Searching crystals of space group R-3 for a given transverse speed of sound

The search covers 9 crystals of space group R-3. Target: a transverse speed of sound of 3.50 km/s, within 0.07 km/s. Each candidate is calculated in turn, with SevenNet-l3i5+D3(BJ) in SevenNet. Each candidate has a mean nearest-neighbour distance from earlier calculations. These are listed below.

| candidate | mean nearest-neighbour distance (Å) |
|---|---|
| Li2TaNbO6 | 1.995 |
| Li8GeO6 | 1.910 |
| ScIn3O6 | 2.115 |
| LaTaPb2O6 | 2.163 |
| Ba2Hf7Se16 | 2.706 |
| Ba2Hf7S16 | 2.574 |
| ScInO3 | 2.085 |
| Ba2Zr2Ti3O12 | 2.013 |
| Na2NbSbO6 | 2.060 |

Earlier results for crystals of space group R-3 show a trend. Those with a larger mean nearest-neighbour distance mostly have a lower transverse speed of sound. This guides the choice.

The first candidate is Li8GeO6. Its transverse speed of sound comes out at 4.64 km/s.

The value lies above the target. A candidate with a larger mean nearest-neighbour distance is needed. ScIn3O6, at 2.115 Å, gives 3.15 km/s.

Fitting a straight line to the last two points gives a mean nearest-neighbour distance of about 2.067 Å. Na2NbSbO6, at 2.060 Å, is the nearest match left. It yields 3.46 km/s.

This is the crystal that was looked for. The search took three runs.